Search for a target formation energy among crystals of space group P-3m1

Target: a formation energy of -0.46 eV/atom (tolerance 0.05 eV/atom) among 12 crystals of space group P-3m1. I run PBE+D3(BJ) in VASP on one candidate after another. I collect the mean nearest-neighbour distance of each candidate from earlier calculations in the table below.

```
candidate	mean nearest-neighbour distance (Å)
CaLi2ZrO4	2.0805
Ti3TaS8	2.4217
PtSn2Se6	2.6639
MgB2I8	2.3074
WSnS4	2.5002
PtPbS4	2.5426
ZrTe2O8	1.8463
ZrHf4Se8S2	2.6353
LiV3Se6	2.4889
Bi3Te2O	2.8569
TaSn2Te6	2.9121
W2TeS3	2.4661
```

My choice follows earlier results for crystals of space group P-3m1, in which a larger mean nearest-neighbour distance mostly came with a higher formation energy.

The first crystal I calculate is W2TeS3, with a formation energy of -0.67 eV/atom.

Since the value is too low, I pick PtPbS4, whose mean nearest-neighbour distance is larger at 2.5426 Å. Result: -0.25 eV/atom.

The linear estimate from the last two results is a mean nearest-neighbour distance of roughly 2.5044 Å. The closest remaining candidate is WSnS4, at 2.5002 Å. Result: -0.48 eV/atom.

That is the one. I stop here.